For Cs2AgAuCl6 (I4/mmm), we look for the share of Cl replaced by Br that gives a lattice parameter a of 7.499 Å within 0.020 Å, using PBEsol calculations in VASP. Runs are possible only at 0, 33.3, 50, 83.3 and 100 %, and the search therefore stays within this set.

At 100 %, the first calculation yields 7.568 Å. The first run uses the outermost setting and returns a value that is too high, so every remaining candidate lies on one side of it. The next run uses 50 % and gives 7.399 Å. From a linear estimate through the last two points, the target lies at about 80 %. At the nearest setting, 83.3 %, we find 7.490 Å. This is close enough to the target of 7.499 Å, and the protocol ends after three runs.